Setting share of Sr replaced by Ba so that Sr4CaO5 (I4/m) has the wanted refractive index

PBEsol calculations in the unnamed code are used to find the share of Sr replaced by Ba at which Sr4CaO5 (I4/m) has a refractive index of 2.00, to within 0.01. Runs are limited to 0, 25, 50, 75 and 100 %.

Initial setting 0 % gives 1.97. The first run used a setting at one end of the available range, and its value came out too low. Only settings on one side remain, so the next run uses 25 %. It gives 2.00. This is within the tolerance, so the search ends.